Among 14 crystals that contain niobium, the search is for one with a formation energy of -1.3801 eV/atom within 0.1000 eV/atom, using PBEsol calculations in GPAW, one candidate at a time.

Listed below is the volume per atom of every candidate, as obtained in earlier calculations.

```
candidate          volume per atom (Å³)
TaNbC2 (R3m)                      13.76
Nb4AsP3 (C2)                      15.93
LuNbS4 (I4_1/a)                   21.24
Sr2NbAlO6 (Fm-3m)                 11.73
Zr3NbC4 (Cmmm)                    12.19
MgTaNbO6 (P4_2nm)                 11.38
Ti6TaNbSi8 (Cmmm)                 14.54
NbMoAs2 (P-6m2)                   16.32
ZrNbSi4 (Amm2)                    15.49
NbMo2Si5Ge (Cm)                   13.94
NbW3Si8 (Cmmm)                    13.65
NaNbO3 (P4/mbm)                   11.80
Zr2NbVSi4 (Pmm2)                  15.91
TaNb7N8 (Fmm2)                    10.60
```

For crystals that contain niobium, earlier results point to a link: a larger volume per atom usually comes with a higher formation energy. The search uses this as a guide.

A first calculation, for Nb4AsP3, yields a formation energy of -1.0161 eV/atom. Too high. Next comes Ti6TaNbSi8, whose volume per atom is smaller, at 14.54 Å³, and its result is -0.5480 eV/atom. Against the rule of thumb, Ti6TaNbSi8 takes the result further from the target. The volume per atom alone does not decide, and the search goes on. Since the result is above the target, the next candidate has a smaller volume per atom. The choice is Zr3NbC4 (12.19 Å³), which gives -0.8909 eV/atom. This is too high, so a crystal with a smaller volume per atom is next: TaNb7N8, with 10.60 Å³. It gives -1.3604 eV/atom. Here the search stops, since this crystal meets the target within the tolerance.